At which biaxial strain in the (001) plane does the mean nearest-neighbour distance of GaInP2 (P-4m2) reach 2.4094 Å, within 0.0020 Å? Calculations with PET-OMat-S+D3(BJ) in UPET 0.3.1 are used to answer this question. Within this study, a crystal can be computed at -1.5, 0, +1.5 and +3 % only.

The first run, at +3 %, gives 2.4475 Å. It is well established that stretching a crystal usually moves its atoms apart. As the current result was too high, the setting +1.5 % was the sensible next choice, and it returned 2.4343 Å.

The two latest results, joined by a straight line, suggest about -1.3 %. At -1.5 %, the closest available value, the calculation gives 2.4086 Å. The result falls within the tolerance, which concludes the search.